This record asks which of 10 films with (111) faces has a surface energy of 1.79 J/m², to within 0.04 J/m². The surface energy is calculated for one candidate at a time with EAM in LAMMPS 22 Jul 2025. Previous calculations supply the mean nearest-neighbour distance of each candidate, shown in the table that follows.

| candidate | crystal structure | film | mean nearest-neighbour distance (Å) |
|---|---|---|---|
| CuAu3(111) | Cu3Au type | 6.9 Å | 2.702 |
| Fe3Pd(111) | Cu3Au type | 4.3 Å | 2.562 |
| Ni(111) | fcc | 12.2 Å | 2.488 |
| Co(111) | fcc | 16.2 Å | 2.489 |
| Fe3Pt(111) | Cu3Au type | 8.5 Å | 2.489 |
| Ag3Au(111) | Cu3Au type | 4.8 Å | 2.759 |
| Ag3Pd(111) | Cu3Au type | 7.1 Å | 2.797 |
| Al2Pt(111) | antifluorite | 13.6 Å | 2.535 |
| Cu(111) | fcc | 6.3 Å | 2.536 |
| AlCu3(111) | Cu3Au type | 6.4 Å | 2.549 |

The choice was guided by earlier results for films with (111) faces: where the mean nearest-neighbour distance is larger, the surface energy is mostly lower. The search begins with AlCu3(111), whose surface energy comes out at 1.40 J/m². With the result too low, the next choice is Ni(111), which has a smaller mean nearest-neighbour distance (2.488 Å). The calculation gives 1.79 J/m². The result lies within the tolerance, which makes this the crystal being looked for.